Candidates from single layers that contain sulfur with a required minimum direct gap

The question here is which of 11 single layers that contain sulfur has a minimum direct gap of 1.1 eV, within 0.1 eV. The minimum direct gap is calculated one candidate at a time with rev-vdW-DF2 in Quantum ESPRESSO.

Earlier calculations provide the mean nearest-neighbour distance for every candidate, as summarised below.

```
candidate,mean nearest-neighbour distance (Å)
ZrSn3S8,2.578
Sn4SeS3,2.649
Ga2In2SeS3,2.409
Mo2Se3S,2.471
Mo4Se5S3,2.459
ZrSeS2,2.410
SnBiSbS4,2.784
GaIn5Se4S2,2.572
GaS,2.348
PtSn2S6,2.476
AlGe2SbS5,2.600
```

Since earlier results for single layers that contain sulfur show that a larger mean nearest-neighbour distance mostly goes with a smaller minimum direct gap, the mean nearest-neighbour distance serves as a guide in this search.

For GaS, the first crystal calculated, the result is 2.6 eV.

The result lies above the target. We therefore move to a larger mean nearest-neighbour distance and calculate SnBiSbS4 (2.784 Å), which yields 0.9 eV.

To bring the value up, we go to a smaller mean nearest-neighbour distance. The candidate Sn4SeS3, at 2.649 Å, gives 1.1 eV.

This crystal therefore meets the requirement, which completes the search.